Goal: pick, from 9 crystals of space group P1, a crystal with a minimum direct gap of 1.82 eV within 0.10 eV. The minimum direct gap comes from r2SCAN runs in GPAW 26.7.0, one candidate at a time. The following table gives the volume per atom of the candidates, taken from earlier calculations.

| candidate | volume per atom (Å³) |
|---|---|
| SiGeSnO6 | 14.33 |
| ZrZnCu2Se3S | 22.24 |
| Al5Ga3As8 | 22.93 |
| Ge2SnS2O4 | 17.80 |
| ZnCu2SnSe3S | 22.26 |
| Si11GeN16 | 10.66 |
| SiGeO4 | 17.88 |
| TiGe2S2O4 | 17.69 |
| ZrGe2S2O4 | 17.49 |

Earlier results show a trend within crystals of space group P1. A larger volume per atom mostly comes with a smaller minimum direct gap, which points to the next candidate.

1. Starting with SiGeO4, we obtain 5.12 eV.
2. To bring the value down, we pick a crystal with a larger volume per atom, Al5Ga3As8 at 22.93 Å³. It gives 1.79 eV.

This crystal meets the target of 1.82 eV, so the search ends after two runs.